### Searching single layers that contain sulfur for a chosen electron affinity

Candidate by candidate, r2SCAN calculations in the unnamed plane-wave code test 9 single layers that contain sulfur for an electron affinity within 0.070 eV of 5.118 eV. All calculations start from crystal structures that PBE has already relaxed. Earlier work has calculated the band gap for all candidates. The table lists them.

| candidate | band gap (eV) |
|---|---|
| Hf4PtTeSeS8 | 0.481 |
| HfSn2SeS5 | 0.897 |
| FeAu2SiS4 | 0.766 |
| Hf4Se7S | 0.967 |
| ZnAu2SiS4 | 2.050 |
| Zr4Se7S | 0.831 |
| Sc4Te4SeS | 0.608 |
| MgAu2SiS4 | 2.321 |
| Au2HgSiS4 | 1.214 |

Earlier results for single layers that contain sulfur show that those with a larger band gap mostly have a smaller electron affinity. This trend guides the choice of candidates.

The search starts with Hf4Se7S. Its electron affinity is 4.975 eV.

To raise the value, we try Zr4Se7S, with a band gap of 0.831 eV, which is smaller. It returns 5.176 eV.

That matches the target of 5.118 eV, and the search ends after two runs.